## How the pressure is chosen to give BaSrCoNiO5 (Pmmm) a wanted density

The task is to find the pressure at which BaSrCoNiO5 (Pmmm) has a density of 5.98 g/cm³, within 0.02 g/cm³. For this, calculations are made with PET-OMat-S in UPET 0.3.1. For this question, the settings at which runs can be carried out are 0, 2, 4, 6 and 8 GPa, and no others.

First, the calculation is run at 8 GPa, giving 6.18 g/cm³. A value that is too high has been obtained. As pressure raises the density, the next run is made at 6 GPa. This run yields 6.09 g/cm³. From the last two runs, a straight line gives about 3.6 GPa for the target. The closest available setting, 4 GPa, is chosen, and 5.99 g/cm³ is found. The target is therefore met within the tolerance, and the search ends here after three runs.